The task is to find the pressure at which Zn2GaAgO4 (P2/m) has a volume per atom of 11.809 Å³, to within 0.020 Å³. The calculations use PET-OMat-S in UPET. Keep in mind that runs exist only for 0, 2, 4 and 6 GPa, so the answer must be one of these settings.

A first calculation at 4 GPa yields 11.465 Å³. Because pressure lowers the volume per atom, a result that is too low tells us which side to search on. The next run uses 0 GPa and gives 11.810 Å³. This is within the tolerance, so the search ends here. For reference, interpolating between the runs gives about 0.01 GPa as the setting for exactly 11.809 Å³.